We looked for the strain along [11-20] under uniaxial stress at which the band gap of ScAlMgO4 (R3m) comes to 4.20 eV, give or take 0.01 eV. All runs were done with PBEsol in Quantum ESPRESSO. Runs exist for -1.6, -0.8, 0, +0.8 and +1.6 % and for no other settings.

At −1.6 %, the first result is 4.31 eV. An extreme setting was tried first. The value there is too high. Only one direction is left open. Setting −0.8 % is run next. It yields 4.29 eV. Right direction, too small a step. A run further along, at 0 %, comes out at 4.27 eV. Since the last step helped but not enough, we push on to +0.8 %, which gives 4.23 eV. Drawing a straight line through the last two results puts the target near +1.40 %. The nearest setting we can use is +1.6 %, with a result of 4.20 eV. Done: +1.6 % gives 4.20 eV, which meets the target of 4.20 eV. In all, the search needed five runs.

The table below lists every run from the text above, from first to last.

| strain (%) | band gap (eV) |
|---|---|
| −1.6 | 4.31 |
| −0.8 | 4.29 |
| 0 | 4.27 |
| 0.8 | 4.23 |
| 1.6 | 4.20 |